Using UPET with PET-MAD-S 1.6, we calculate the transverse speed of sound of 16 crystals that contain magnesium, one at a time, until one reaches 4.593 km/s within 0.050 km/s.

We list the known mean atomic mass for each candidate here.

| candidate | structure | mean atomic mass (u) |
|---|---|---|
| MgPbTeSe | R3m | 110 |
| MgCu2SeS2 | I-4m2 | 49 |
| Mg2CdAg3 | P-3m1 | 81 |
| MgS | rock salt | 28 |
| MgCuAg | Imma | 65 |
| Ba2MgWSe6 | Fm-3m | 96 |
| Mg5TeSe4 | I-4m2 | 57 |
| Mg6Te5Se | Cm | 72 |
| SrCa3Mg8 | P3m1 | 34 |
| Mg2AgAu | P4/mmm | 88 |
| MgSn3C4N8 | R-3m | 34 |
| YMgAg | P6_3/mmc | 74 |
| Mg5Zn3Se4S4 | Cm | 48 |
| Mg5Se2S3 | R3m | 38 |
| MgBeHg2Te4 | P3m1 | 118 |
| MgPbSeS | R3m | 86 |

Since earlier results for crystals that contain magnesium mostly pair a higher mean atomic mass with a lower transverse speed of sound, we choose candidates accordingly.

1. Our first calculation, for Mg2AgAu, yields 1.920 km/s.
2. Since the value falls short, we try MgS, whose mean atomic mass is lower at 28 u. It gives 4.572 km/s.

That matches the target of 4.593 km/s, so this is the crystal sought.